## Screening crystals with the wurtzite structure for a target elastic constant C12

Which of 9 crystals with the wurtzite structure has an elastic constant C12 of 121 GPa, to within 3 GPa? To answer this, the elastic constant C12 is calculated for one candidate at a time, with SevenNet-l3i5+D3(BJ) in SevenNet. For each candidate, the volume per atom is already known from previous calculations. These values are collected below.

```
candidate  volume per atom (Å³)
ZnS                        19.5
CdSe                       28.8
CdTe                       34.8
CdS                        25.3
SiC                        10.3
ZnO                        12.2
AlAs                       22.8
InAs                       28.5
GaAs                       22.9
```

For crystals with the wurtzite structure, previous results indicate that the elastic constant C12 is mostly lower where the volume per atom is larger. The search makes use of this when choosing the next crystal.

1. We start with SiC. Its elastic constant C12 is 162 GPa.
2. That is too high, so the next candidate is a crystal with a larger volume per atom: ZnS, whose volume per atom is 19.5 Å³. It gives 61 GPa.
3. The last two results, taken on a straight line, point to a volume per atom of about 14.0 Å³. We therefore take ZnO, whose volume per atom of 12.2 Å³ is nearest, and obtain 121 GPa.

That matches the target, 121 GPa, and the search ends here.